## Finding the thickness of a film with (101) faces at which WGe2 (I4/mmm) reaches a target mean nearest-neighbour distance

Calculations with PBEsol in the unnamed code are used to determine the thickness of a film with (101) faces at which the mean nearest-neighbour distance of WGe2 (I4/mmm) equals 2.645 Å, within a tolerance of 0.001 Å. Runs are available at 6.1, 9.2, 12.3 and 15.3 Å and at no other settings.

We begin at 6.1 Å and obtain 2.632 Å. An extreme setting was tried first. Its result falls short of the target, which leaves settings on one side only. Next: 9.2 Å, with 2.633 Å. The result approached the target but did not reach it. The next run, at 12.3 Å, gives 2.640 Å. The last step went in the right direction but not far enough, so the next run is made further on, at 15.3 Å. It gives 2.645 Å. This agrees with the target of 2.645 Å within the tolerance, which concludes the search after four runs.